This part of the data set records a search for the biaxial strain in the (001) plane that brings the density of SiSn (Cm) to 4.172 g/cm³, to within 0.004 g/cm³, using calculations with r2SCAN in VASP 6.6.1. Runs can be carried out at -1.5, -1, -0.5 and 0 % and at no other settings.

A first calculation at -1 % returns 4.203 g/cm³.

The result up to here was too high. Given that stretching a crystal usually lowers its density, the appropriate next setting was -0.5 %, and it gave 4.174 g/cm³. With this the search was complete, since the result is within the tolerance.